The aim is to find the share of Sn replaced by Si at which YMn6Ge2Sn4 (P6/mmm) has a lattice parameter c of 7.995 Å, to within 0.040 Å. Calculations were performed with PBE using VASP 6.6.1. Results exist for the settings 0, 25, 50, 75 and 100 % only. Intermediate settings were not computed.

The search begins at 50 %, where the result is 8.472 Å. The result lies above the target. To establish the direction, a second calculation is performed at 0 %, which yields 8.701 Å. The last step moved away from the target, so the next run is made on the other side, at 75 %. It gives 8.227 Å. Continuing in the same direction, the calculation at 100 % gives 7.989 Å. The search therefore ends, having required four runs in total. By interpolation between runs, the setting for exactly 7.995 Å is about 99.4 %.